Suppose we want the ionisation energy of InAgSe2 (I-42d) to be 5.719 eV, within 0.010 eV. At which thickness of a film with (110) faces does this happen? We find out through calculations with WC, run in PySCF 2.15.1. The structures used here were not relaxed with the same method but had been relaxed beforehand with r2SCAN. Only 4.3, 6.4, 8.6 and 10.7 Å are available as settings for the runs, and any answer must be chosen from among them.

To get started, we calculate at 10.7 Å and obtain 5.667 eV. Since the first run sat at the edge of the available settings and its value was too low, all remaining candidates lie on one side. Of these, 8.6 Å comes next, and it gives 5.678 eV. The value moved toward the target without reaching it, so we take a further step to 6.4 Å. The result is 5.718 eV. This is close enough to 5.719 eV to count as a match, so no further runs are needed. In total we made three runs.